The task is to find, among 11 crystals that contain lutetium, one with a formation energy of −1.17 eV/atom, to within 0.09 eV/atom. Each candidate is calculated separately with r2SCAN in VASP. For each candidate, the mean nearest-neighbour distance is already known from previous calculations:

```
candidate,mean nearest-neighbour distance (Å)
LuScO3 (R-3c),2.0206
LuSc3N4 (P-43m),2.1320
Lu4Cu4Se7S (Imm2),2.4710
LuGa3Te4 (I422),2.8942
LuPd2Sn (Heusler),2.8892
LaLuCO (R3m),2.4679
LuTaZnPt (P4mm),2.8122
LuY (WC type),3.4829
LuMgCuAs2 (P3m1),2.5841
LaLuIn2O6 (I-42m),2.1651
LuAgSe2 (P2_12_12_1),2.7338
```

To choose among the candidates, we use what earlier results for crystals that contain lutetium show: a larger mean nearest-neighbour distance mostly comes with a higher formation energy. For LuTaZnPt, the first candidate, the calculated formation energy is −0.45 eV/atom. That is too high, so the next candidate has a smaller mean nearest-neighbour distance: Lu4Cu4Se7S, with 2.4710 Å. It gives −1.19 eV/atom. This crystal is the one that was looked for, so the search ends here.